To find which of 11 crystals of two elements has a minimum direct gap of 5.802 eV within 0.200 eV, candidates are calculated one at a time with mBJ in VASP 6.6.1. Before these calculations, the structures were relaxed with a different method, r2SCAN.

The mean atomic mass of each candidate is already known and is listed below:

| candidate | structure | mean atomic mass (u) |
|---|---|---|
| HfO2 | I4_1/amd | 70.2 |
| GeO2 | P3_121 | 34.9 |
| TlSe | I4/mcm | 141.7 |
| In2O3 | R-3c | 55.5 |
| SnS2 | Fd-3m | 60.9 |
| Y2O3 | R-3c | 45.2 |
| AlP | P4_2/mnm | 29.0 |
| PbTe | NiAs type | 167.4 |
| BaSe3 | P-42_1m | 93.6 |
| Ge3N4 | P6_3/m | 39.1 |
| Au2S3 | Fdd2 | 98.0 |

Earlier results for crystals of two elements show that those with a higher mean atomic mass mostly have a smaller minimum direct gap. This guides the choice of the next candidate. The first candidate is SnS2, with a minimum direct gap of 2.120 eV. The value falls short of the target. Next is GeO2, which has a lower mean atomic mass (34.9 u), and it gives 5.899 eV. With this result the target is met, and the search among the crystals is complete.